**Which of the crystals that contain germanium has the wanted effective electron mass**

The task is to find which of 12 crystals that contain germanium has an effective electron mass of 0.449 mₑ, within 0.020 mₑ. The effective electron mass is calculated for one candidate at a time with RPBE in GPAW. The crystal structures were relaxed beforehand with PBE, a different method from the one used for these values. The table below lists the band gap of every candidate, as known from earlier calculations.

| candidate | structure | band gap (eV) |
|---|---|---|
| Si2GeSnO8 | P1 | 3.1 |
| TiGeO4 | Pmn2_1 | 1.6 |
| Li2In2SiGe3O12 | P1 | 2.8 |
| Si5GeSnC5 | R3 | 1.6 |
| Li2Sc2SiGe3O12 | P1 | 4.0 |
| SiGe2SnO8 | P-1 | 1.4 |
| HfGeO4 | Cmmm | 1.6 |
| Li2Ga2SiGe3O12 | P1 | 3.2 |
| GeSnO3 | Amm2 | 1.1 |
| Ge8Te3Se3S2 | Pmm2 | 0.3 |
| Li2Al2SiGe3O12 | P1 | 3.8 |
| HfTiGe2O6 | Pmm2 | 1.6 |

The search is guided by a trend seen in earlier results for crystals that contain germanium. Those with a larger band gap mostly also have a larger effective electron mass.

We start with Li2Sc2SiGe3O12, which gives 0.619 mₑ. The result is above the target. We move to a crystal with a smaller band gap, Li2In2SiGe3O12 at 2.8 eV, and obtain 0.378 mₑ. Drawing a straight line through the last two results, we expect the target near a band gap of 3.2 eV. The closest remaining candidate is Li2Ga2SiGe3O12 at 3.2 eV, which gives 0.380 mₑ. The result is below the target. We move to a crystal with a larger band gap, Li2Al2SiGe3O12 at 3.8 eV, and obtain 0.455 mₑ. That settles it after four runs: this crystal is the one we were looking for.